### Selecting from films with (11-20) faces by surface energy

We look for a crystal among 13 films with (11-20) faces whose surface energy is 0.9 J/m², to within 0.1 J/m². Each candidate is calculated in turn with PBEsol, using VASP. The following table lists the mean nearest-neighbour distance of each candidate, taken from earlier calculations.

| candidate | crystal structure | film | mean nearest-neighbour distance (Å) |
|---|---|---|---|
| WN2(11-20) | P6_3/mmc | 5.8 Å | 1.57 |
| ScCuS2(11-20) | P3m1 | 3.7 Å | 2.27 |
| AlGa4AsP4(11-20) | R3m | 7.8 Å | 2.34 |
| NbB2(11-20) | P6/mmm | 6.2 Å | 1.97 |
| NiPt(11-20) | R-3m | 6.7 Å | 2.51 |
| GaAlN2(11-20) | R3m | 4.7 Å | 1.84 |
| GaInAsP(11-20) | R3m | 4.1 Å | 2.38 |
| Ca2IN(11-20) | R-3m | 7.5 Å | 2.51 |
| NbC(11-20) | P6_3/mmc | 7.8 Å | 2.14 |
| BeO(11-20) | wurtzite | 5.4 Å | 1.56 |
| ZnCdSe2(11-20) | R3m | 4.1 Å | 2.42 |
| SiSn(11-20) | NiAs type | 7.6 Å | 2.74 |
| Al4GaSb2P3(11-20) | R3m | 8.1 Å | 2.43 |

The choice of candidates is guided by earlier results for films with (11-20) faces, in which a larger mean nearest-neighbour distance mostly came with a lower surface energy.

A first calculation, for Ca2IN(11-20), yields 0.6 J/m². To bring the value up, we go to a smaller mean nearest-neighbour distance. The candidate ZnCdSe2(11-20), at 2.42 Å, gives 0.3 J/m². This does not follow the rule of thumb: ZnCdSe2(11-20) takes the result away from the target. Other factors besides the mean nearest-neighbour distance play a part, and the search goes on. To bring the value up, we go to a smaller mean nearest-neighbour distance. The candidate NbC(11-20), at 2.14 Å, gives 3.4 J/m². From a linear estimate through the last two results, the target lies near a mean nearest-neighbour distance of 2.37 Å. The closest remaining candidate is GaInAsP(11-20), at 2.38 Å, which gives 0.5 J/m². Following a straight line through the last two results, the target should lie near a mean nearest-neighbour distance of 2.35 Å. The closest remaining candidate, AlGa4AsP4(11-20) at 2.34 Å, gives 0.8 J/m². This crystal therefore meets the requirement, which completes the search.